Which of 17 crystals of space group P3m1 has a transverse speed of sound of 1.748 km/s, within 0.060 km/s? The transverse speed of sound is calculated for one candidate at a time with PBE in VASP 6.6.1.

For each candidate the mean atomic mass is known beforehand:

```
candidate	mean atomic mass (u)
Al2InSb3	89.0
Mg5HgTe4Se2	82.5
YScGaN3	40.9
Al3Sb2As	66.6
Pb3TeSeS	143.4
MgCd2SeS2	65.4
Ga2AsP	61.3
Al3GaIn2As6	69.2
HgSiPN	68.4
ZrHfGeO6	48.7
Zn3SeS2	56.5
Mg4TeSe2S	51.9
ZnCd2TeSe2	96.0
Ga2CO	41.9
TiAlIr	89.0
InBSbP	69.6
ZnBeCdS3	47.2
```

Candidates are selected according to a trend among crystals of space group P3m1: earlier results show that a higher mean atomic mass mostly goes with a lower transverse speed of sound.

ZrHfGeO6 is taken first and gives 3.087 km/s.

Too high, so the search turns to a higher mean atomic mass, choosing ZnCd2TeSe2 (96.0 u), which gives 1.788 km/s.

It is thus the crystal sought, found after two runs.